Identifying which of the crystals that contain niobium meets a set mean nearest-neighbour distance

Among 9 crystals that contain niobium, a crystal with a mean nearest-neighbour distance of 2.60 Å, within 0.02 Å, was sought. Candidates were calculated one after another using PET-OMat-S in UPET. Each candidate is listed below with its mean atomic mass, which was known before the search.

| candidate | mean atomic mass (u) |
|---|---|
| Ta2Nb2CN3 (P4/mmm) | 75.2 |
| HfNbSiGe (P2_1/m) | 93.0 |
| Ba2NbFeO6 (Pmm2) | 51.9 |
| NbMnSn2 (P2_1) | 96.3 |
| Nb2FeCoS2 (Pm) | 60.8 |
| NbWSi4 (Amm2) | 64.8 |
| Ta2NbC3 (I4/mmm) | 81.8 |
| Nb2Mo2Se3S3 (Pm) | 71.1 |
| NbAlRhMo (P4mm) | 79.7 |

In earlier results for crystals that contain niobium, a larger mean nearest-neighbour distance was mostly found where the mean atomic mass was higher. This trend guided the search.

The first candidate was Ta2NbC3, with a mean nearest-neighbour distance of 2.23 Å. To bring the value up toward the target, NbMnSn2 was taken next for its higher mean atomic mass of 96.3 u. The result was 2.76 Å. A straight line through the last two results put the target at a mean atomic mass of about 91.9 u. Of the remaining candidates, HfNbSiGe came nearest, with 93.0 u, and it gave 2.59 Å. The search ended with HfNbSiGe, which gave 2.59 Å and met the target of 2.60 Å.